Density among crystals of space group F-43m that contain tin

The question addressed here is which of 10 crystals of space group F-43m that contain tin has a density of 7.7 g/cm³, within 0.2 g/cm³. The density is calculated for one candidate at a time with SevenNet-l3i5 in SevenNet.

The following table lists the candidates together with their mean atomic mass, which is already known.

| candidate | mean atomic mass (u) |
|---|---|
| Mg4SnPbO8 | 39 |
| BaSrZrSnO6 | 53 |
| Zn4SiSnO8 | 38 |
| Fe2PtSn | 106 |
| Na2InSn | 70 |
| BaSrTiSnO6 | 49 |
| Li2AuSn | 82 |
| Cu2AuSn | 111 |
| SrCaHfSnO6 | 52 |
| BaSrHfSnO6 | 62 |

Prior results for crystals of space group F-43m that contain tin suggest that the density is mostly higher where the mean atomic mass is higher, and the search makes use of this relation.

The initial candidate, Na2InSn, gives a value of 4.3 g/cm³. This result is too low, so a crystal with a higher mean atomic mass is taken next: Fe2PtSn, whose mean atomic mass is 106 u. It gives 11.8 g/cm³. The last two results, taken along a straight line, suggest a mean atomic mass near 86 u. Among those not yet calculated, Li2AuSn comes closest at 82 u. Its result is 7.8 g/cm³. The value lies within the tolerance of the target, and the crystal sought has been identified after three runs.